## Progress on finding a wanted transverse speed of sound among crystals that contain calcium

Which of 14 crystals that contain calcium has a transverse speed of sound of 2.7 km/s, within 0.1 km/s? We calculate the transverse speed of sound one candidate at a time with PET-OMat-S in UPET 0.3.1. For every candidate, the mean atomic mass is known in advance. The table lists it.

| candidate | mean atomic mass (u) |
|---|---|
| BaCaLi2Bi2 (P-3m1) | 101.54 |
| Ca2Mn2N (P4/mmm) | 40.81 |
| CaFeSbF (P4/nmm) | 59.17 |
| CaMnO3 (R-3) | 28.60 |
| CaGe2 (R-3m) | 61.78 |
| CaMg3H8 (Immm) | 10.09 |
| Ca2I3Br (C2/m) | 90.13 |
| CsCaF3 (cubic perovskite) | 46.00 |
| Ca2GaAgSe4 (I-42m) | 71.70 |
| Ca2CuGe (Amm2) | 54.08 |
| Ca6BiSbN2 (Fm-3m) | 59.92 |
| BaCaMo2O8 (I-4) | 41.44 |
| Ca3SiTe (P-6m2) | 55.18 |
| CaCo2O6 (P-31m) | 28.22 |

For crystals that contain calcium, earlier results show that the transverse speed of sound mostly falls as the mean atomic mass rises, with a higher mean atomic mass giving a lower transverse speed of sound. This steers the search.

1. For CaFeSbF, the first candidate, we get 2.2 km/s.
2. Too low. We therefore turn to CsCaF3, whose mean atomic mass is lower at 46.00 u, and obtain 2.6 km/s.

The result identifies this crystal as the one sought, which completes the search.